This entry determines, by calculations with MN15 in VASP, the strain along [110] under uniaxial stress that brings the uniaxial stress of BeO (P4_2/mnm) to 6.559 GPa within 0.700 GPa. Runs can be performed only at -2, -1, +1 and +2 %.

Starting at −1 %, one obtains −3.352 GPa. Given that more stretching needs more tensile stress, a value that is too low points towards +1 %. The run at that setting gives 3.293 GPa. From the last two runs, a linear estimate puts the target at about +2.0 %. At +2 %, the nearest setting to this, the result is 6.626 GPa. The result meets the target within the tolerance, and the search stops here, after three runs.